Which biaxial strain in the (001) plane gives VIn2PO8 (Amm2) a band gap of 2.52 eV, to within 0.01 eV? This is determined by calculations with rev-vdW-DF2 in CP2K. No settings other than 0, +1.2, +2.4 and +3.6 % can be run.

Starting at +3.6 % gives 2.31 eV. Too low at the extreme setting, so the next run moves inward. At +2.4 % the result is 2.39 eV. A linear estimate from the last two runs puts the target near +0.5 %. The next run is at 0 %, the closest setting available, and gives 2.53 eV. That meets the target of 2.52 eV. Search complete.

The runs are summarized below in the order in which they were performed.

```
strain (%),band gap (eV)
3.6,2.31
2.4,2.39
0,2.53
```